**Adjusting biaxial strain in the (0001) plane to reach a target mean nearest-neighbour distance for CdS (wurtzite)**

We sought the biaxial strain in the (0001) plane at which the mean nearest-neighbour distance of CdS (wurtzite) reaches 2.521 Å, within 0.001 Å, using PET-MAD-S 1.6+D3(BJ) calculations in UPET 0.3.1. Runs are available at -2.4, -1.6, -0.8 and 0 % and at no other settings.

We began at 0 %, which yields 2.528 Å. The current value is too high. As stretching a crystal usually moves its atoms apart, the appropriate next setting is -1.6 %, and this yields 2.516 Å. The last two values, joined by a straight line, point to about -0.93 %. Since -0.8 % is the closest available setting, it was used next and gives 2.521 Å. This lies within the tolerance, and the search ends here.